The task is set for Yb (bcc). At which volume per atom does its pressure come to -3.7 GPa, within 0.4 GPa? Calculations with PBEsol in the unnamed code are used to answer this. Only the settings 27.977, 29.25, 30.522, 31.793, 34.337, 35.608 and 39.837 Å³ are available for runs.

The starting point is 29.25 Å³. There, 2.3 GPa is found. The present value is too high. The side to search is set by a known relation: a smaller volume means a higher pressure. Accordingly 30.522 Å³ is used. It yields 1.0 GPa. From a linear estimate, the target is expected near 35.1 Å³. So 35.608 Å³ is used, as the closest setting. The result is -2.1 GPa. A straight line through the last two results points to about 38.2 Å³. The closest available setting, 39.837 Å³, gives -3.4 GPa. The result is close enough to -3.7 GPa, and the search is complete.

A summary of every run is given in the following table, in the order of calculation.

```
volume per atom (Å³)  pressure (GPa)
29.25                            2.3
30.522                           1.0
35.608                          -2.1
39.837                          -3.4
```